For Mg2SiO4 (spinel), we seek the pressure at which the minimum optical phonon frequency comes to 205 cm⁻¹ within 1 cm⁻¹, using PBEsol calculations in VASP. Calculations are available only at 0, 2.5, 5 and 7.5 GPa, so the answer must be chosen from these settings.

In the first run, at 0 GPa, the value obtained is 202 cm⁻¹.
The opening run, at the outermost setting, returned a value that is too low. The remaining candidates all lie on one side of it, so 2.5 GPa follows, with a result of 205 cm⁻¹.
The result is within the tolerance, which ends the search after two runs.